The question here is what biaxial strain in the (001) plane brings the volume per atom of W2MoSi6 (C222) to 13.94 Å³, within 0.02 Å³. Runs with CHGNet 0.3.0 in the chgnet package are used to find it. Within this data set, results can only be looked up at 0, +1, +2 and +3 %.

The first setting tried is 0 %, and the result is 13.61 Å³. The value so far is too low. Since stretching a crystal usually gives it more volume, the next run uses +2 %, which gives 13.81 Å³. From a straight line through the last two points, the target lies at about +3.3 %. The run at +3 %, which is closest to that, gives 13.95 Å³. That lies close enough to the target of 13.94 Å³, so no further runs are needed.